We want to find the strain along [001] under uniaxial stress at which Se5S (P1) has a volume per atom of 26.248 Å³, give or take 0.020 Å³. The runs use r2SCAN+D3(BJ) in GPAW. The set of settings that can be run is fixed to -2, -1, 0, +1 and +2 %.

Our first setting is 0 %, which gives 26.313 Å³. So far the value is too high, and stretching a crystal usually gives it more volume. That points to -1 % as the next setting, and it gives 26.243 Å³. That is close enough to 26.248 Å³, and the search ends after two runs. Interpolated between runs, the setting for exactly 26.248 Å³ comes to about -0.93 %.